Here the task is to find, among 13 crystals that contain magnesium, a crystal with a minimum direct gap of 2.57 eV, within 0.10 eV. The minimum direct gap is calculated in VASP 6.6.1 with TM, candidate by candidate. For all candidates, the mean atomic mass is known beforehand. It is listed below.

| candidate | structure | mean atomic mass (u) |
|---|---|---|
| Mg3BeTe4 | P-43m | 74.0 |
| La2MgHfO6 | R-3 | 57.7 |
| MgTe | R3m | 76.0 |
| MgTiN2 | R-3m | 25.0 |
| CaMg3Se4 | Cm | 53.6 |
| MgSiO3 | Cmcm | 20.1 |
| MgZrAlIr | F-43m | 83.7 |
| MgTe | NiAs type | 76.0 |
| MgZrTlIr | F-43m | 128.0 |
| Mg3ZnTe4 | P-43m | 81.1 |
| Mg3CdTe4 | P-43m | 87.0 |
| Mg3HgTe4 | P-43m | 98.0 |
| MgHfN2 | R-3m | 57.7 |

Since earlier results for crystals that contain magnesium mostly pair a higher mean atomic mass with a smaller minimum direct gap, the candidates are chosen accordingly.

The search starts with MgTe (NiAs type), which gives 2.44 eV. Since the value is too low, Mg3BeTe4 is chosen next for its lower mean atomic mass of 74.0 u. It yields 2.59 eV. The value matches 2.57 eV within the tolerance, so this is the crystal sought.